### Search among crystals that contain carbon for a target band gap

Among 8 crystals that contain carbon, one with a band gap of 4.92 eV is sought. The tolerance is 0.20 eV. Candidates are calculated one after another with HSE12s in the unnamed code. A prior relaxation with HSE06+D3 provided the structures for these calculations.

The following table gives the mean atomic mass of each candidate, known beforehand.

| candidate | structure | mean atomic mass (u) |
|---|---|---|
| H2C9S2I2N2 | P-1 | 26.8 |
| Se2C | Pbcn | 56.7 |
| Te2C | Pbcn | 89.1 |
| CO2 | Pbcn | 14.7 |
| H4CSN2 | P-42_1m | 9.5 |
| H4CN2O | P-42_1m | 7.5 |
| CS2 | Pbcn | 25.4 |
| H4SeCN2 | P-42_1m | 15.4 |

For crystals that contain carbon, earlier results link mean atomic mass and band gap. A higher value of one mostly comes with a lower value of the other. The choice of candidates follows this.

A first calculation for CS2 yields a band gap of 4.05 eV. This is below the target. The next crystal is H4SeCN2, whose mean atomic mass of 15.4 u is lower. It gives 4.53 eV. This result is too low. A crystal with a lower mean atomic mass is therefore next. This is H4CSN2, with a mean atomic mass of 9.5 u. It gives 5.00 eV. The result matches the target of 4.92 eV within the tolerance. The search ends with this crystal.